Searching among crystals that contain lead for a target minimum direct gap

Which of 10 crystals that contain lead has a minimum direct gap of 0.54 eV, within 0.08 eV? To find out, the minimum direct gap was calculated for one candidate after another with WC in GPAW 26.7.0. The table below gives the mean atomic mass of every candidate, which was known beforehand.

```
candidate          structure  mean atomic mass (u)
PbCl2                 rutile                  92.7
Ba2ZrPbO6              Fm-3m                  66.9
Li8PbO6                  R-3                  23.9
Si5PbN8                F-43m                  32.8
Ba3PbO4                 Amm2                  85.4
CdPbS2                  R-3m                  95.9
HfPbO3      cubic perovskite                  86.7
PbTe               rock salt                 167.4
PbF3                   Fm-3m                  66.0
Li2HfPbSe4              Pmm2                  89.4
```

For crystals that contain lead, earlier results suggest that a higher mean atomic mass usually goes with a smaller minimum direct gap. This trend helped to decide which candidate to try next.

1. I began with PbCl2, which gives 2.99 eV.
2. As this is too high, a crystal with a higher mean atomic mass was needed, and PbTe, at 167.4 u, gives 0.59 eV.

This is within the tolerance, so this crystal is the one that was being looked for.